Determination of the biaxial strain in the (100) plane yielding a specified minimum direct gap for Ca2SiO4 (Pnma)

A minimum direct gap of 4.33 eV, within 0.01 eV, was sought for Ca2SiO4 (Pnma) by varying the biaxial strain in the (100) plane. All runs were performed with PBEsol in GPAW. Only the values -2, -1, 0, +1 and +2 % can be sampled in the calculations.

At 0 %, the first calculation yielded 4.38 eV. The result exceeds the target. Since one run cannot indicate the direction, a further run was made at -1 %, which yielded 4.40 eV. A straight line through the last two runs reaches the target at about +2.5 %. The nearest available setting, +2 %, gave 4.27 eV. According to a straight line through the two latest results, the target lies at about +0.6 %. At +1 %, the nearest possible setting, 4.33 eV was obtained. The target of 4.33 eV was thus met within the tolerance, and no further runs were made.